### BiSe (rock salt): finding the share of Bi replaced by Y that gives a wanted density

The aim here is to find the share of Bi replaced by Y at which BiSe (rock salt) has a density of 7.553 g/cm³, to within 0.100 g/cm³. The runs were done with MACE-MPA-0 in MACE 0.3.16. Calculations are available only at the following settings: 0, 25, 50, 75 and 100 %.

The first run, at 0 %, gives 8.272 g/cm³.
The first run sat at one end of the available settings and its value came out too high. That leaves only the settings on one side, so the next run uses 50 %, which gives 7.023 g/cm³.
A straight line through the last two runs reaches the target at about 29 %. The nearest available setting is 25 %, which gives 7.611 g/cm³.
This is within the tolerance of the target, so the search stops here after three runs.